Among 13 crystals that contain silicon, which one reaches a volume per atom of 15.16 Å³, within 0.50 Å³? We calculate the volume per atom with PBE in VASP, candidate by candidate.

The table gives the known mean atomic mass of each candidate:

```
candidate              mean atomic mass (u)
Ta2Nb2Co4Si7 (I4/mmm)                    65
Lu3Fe2Si3 (Cmcm)                         90
Sm3Mn2SiGe (Pbcm)                        95
Ni7PdSi8 (Pm)                            46
TiTa2WSi4 (Pmm2)                         88
Si3GeC6 (Cm)                             23
Si5Sn4C (Cm)                             63
HfSi4GeN8 (R3m)                          34
Ni4SiGeO8 (F-43m)                        33
PdPt3Si2Ge2 (Cc)                        112
Zr6NiPd6Si16 (Fm-3m)                     58
Si4Ge3Pb3 (Imm2)                         95
VWSi4 (Cmmm)                             58
```

Earlier results on crystals that contain silicon help here. Where the mean atomic mass is higher, the volume per atom is mostly larger. The next candidate is chosen on this basis.

We start with Ta2Nb2Co4Si7. The result is 13.11 Å³.

Below the target, so we move to a higher mean atomic mass. TiTa2WSi4 (88 u) yields 15.50 Å³.

The target was 15.16 Å³. This crystal meets it, so the search stops here.